Screening crystals of space group R3m that contain nitrogen for a chosen value of the minimum optical phonon frequency

We have 13 crystals of space group R3m that contain nitrogen and want one with a minimum optical phonon frequency of 143 cm⁻¹, give or take 4 cm⁻¹. The minimum optical phonon frequency is obtained from PBEsol calculations in Quantum ESPRESSO, for one candidate after another. Earlier calculations give the following values of bulk modulus for the candidates.

```
candidate	bulk modulus (GPa)
AlBN2	252.8
AlN	201.8
InAlN2	162.4
ZnGeN2	164.1
CsNO3	12.7
YScIn2N4	183.1
NbRuCN	271.2
AlBSbN	115.6
ScAl2GaN4	239.3
ZrSiGe4N8	228.5
Y2ScGaN4	186.6
GaAlN2	195.3
CdGeN2	130.0
```

We choose with a rule drawn from earlier results for crystals of space group R3m that contain nitrogen: a higher bulk modulus mostly means a higher minimum optical phonon frequency.

We start with AlN, whose minimum optical phonon frequency comes out as 136 cm⁻¹. Since this falls short, we choose a candidate with a higher bulk modulus, namely ZrSiGe4N8 (228.5 GPa). Its result is 144 cm⁻¹. That matches 143 cm⁻¹ within the tolerance, so this crystal is the one sought, found after two runs.